Using LDA in VASP, we calculate the minimum direct gap of 10 crystals that contain sulfur one at a time until one comes to 1.4 eV, within 0.1 eV. The crystal structures had been relaxed with r2SCAN before these calculations. Each candidate comes with a known mean atomic mass, as listed below.

```
candidate	mean atomic mass (u)
BaSO4 (Cmcm)	38.90
Zn3Se2S (Cmc2_1)	64.36
HfSnS4 (Cm)	70.91
Zn5TeSe3S (Imm2)	72.35
MgHg2S3 (Imm2)	86.94
Zn2TeS (R3m)	72.60
HfSiS4 (I4_1/amd)	55.80
MgCdSeS (Pmm2)	61.94
Cd3SeS2 (Imm2)	80.05
BaSnS2 (P2_1/c)	80.04
```

Within crystals that contain sulfur, earlier results show the mean atomic masses and minimum direct gaps mostly moving in opposite directions, with a higher mean atomic mass usually meaning a smaller minimum direct gap. This is what guides our choice.

We start with Zn5TeSe3S, which gives 0.9 eV. That is too low, so next comes a crystal with a lower mean atomic mass: Zn3Se2S, whose mean atomic mass is 64.36 u. It gives 1.4 eV. The value agrees with the target within the tolerance, and the search is complete after two runs.